Problem: at which biaxial strain in the (0001) plane does the band gap of LiAlO2 (R-3m) reach 6.974 eV, to within 0.060 eV? We answer this with PBEsol calculations in VASP 6.6.1. Keep in mind that calculations are available only at -2.4, -1.2, 0, +1.2 and +2.4 %, so the answer has to be one of these settings.

The calculation at 0 % comes out at 6.370 eV.

Since the result lies below the target and a single run shows no trend, we add a run at +2.4 %. It gives 5.695 eV.

From the last two runs, a linear estimate gives roughly -2.1 %. The closest available choice is -2.4 %, where we find 6.935 eV.

This is within the tolerance, so the search stops here.